### A crystal with the target mean nearest-neighbour distance among crystals that contain ruthenium

Which of these 9 crystals that contain ruthenium has a mean nearest-neighbour distance of 2.6167 Å, within 0.0300 Å? I answered this with PBE calculations in GPAW, one candidate after another. Each candidate is listed with its mean atomic mass, known beforehand.

```
candidate           mean atomic mass (u)
PdRuSi2 (P2_1/m)                    65.9
Cd3CoAgRu3 (P4mm)                  100.9
Ru3Si (Fm-3m)                       82.8
RbRu2Ge2 (Fddd)                     86.6
Ru2C3 (P6_3/mmc)                    47.6
Ru4GeC3 (R3m)                       64.1
Al2CoRu (P4/mmm)                    53.5
TiTaCuRu (F-43m)                    98.4
Ba3ZrRuSnO9 (Amm2)                  57.8
```

In earlier results for crystals that contain ruthenium, the mean atomic mass and the mean nearest-neighbour distance mostly rise together, with a higher mean atomic mass usually meaning a larger mean nearest-neighbour distance. This guides my choice.

1. For Ba3ZrRuSnO9, the first candidate, I get 2.2131 Å.
2. Too low, so I move to a higher mean atomic mass and pick RbRu2Ge2 (86.6 u). The result is 2.6153 Å.

That matches the target of 2.6167 Å, so the search ends here after two runs.